The task was to set the biaxial strain in the (111) plane so that Si (diamond) had a band gap of 0.450 eV, within 0.005 eV. Calculations with revTPSS in VASP 6.6.1 answered it. Runs were possible only at 0, +0.5, +1 and +1.5 %.

A first run at 0 % came out at 0.546 eV. The first run had used the setting at one end of the range. Its result was too high. Only settings on one side were left. The next was +0.5 %. It gave 0.515 eV. A linear estimate put the target at about +1.55 %. The next run used +1.5 %, the nearest setting. Result: 0.451 eV. The target was 0.450 eV, and this result fell within the tolerance. The search ended.